The task is to pick, from 12 crystals that contain silver, one with a band gap of 3.32 eV, allowing 0.05 eV either way. The band gap of each candidate is calculated with HISS in the unnamed plane-wave code, one at a time. Before these calculations, the structures had been relaxed with another method, HSE06. To guide the search, we can use the mean atomic mass of each candidate, which is already known and given in the table.

```
candidate       structure  mean atomic mass (u)
Al3AgP2Te2          P-4m2                  63.2
AgGaS2               P3m1                  60.4
Ag2SeO4              Fddd                  51.2
CuAgHgSiTe4           I-4                 113.8
InAg2BS4              I-4                  58.7
BeAg2SnS4             I-4                  59.0
Al6Ag2AsP3Te4        Fmm2                  66.0
Ag2GeTeS2            Imm2                  80.0
Al3AgAsPTe2    I2_12_12_1                  68.7
AlAgHg2S4           I-42m                  83.0
MnCuAgSiTe4           I-4                  95.6
Al6Ag2As3PTe4        Fmm2                  71.5
```

Among crystals that contain silver, earlier results show that the band gap is mostly smaller when the mean atomic mass is higher. This guided which candidate we tried.

First we calculate CuAgHgSiTe4, which gives 1.01 eV.

That lies below the target, so we move to Ag2SeO4, which has a lower mean atomic mass of 51.2 u. The calculation gives 3.31 eV.

That matches the target of 3.32 eV, and so this crystal is the one sought. The search took two runs in total.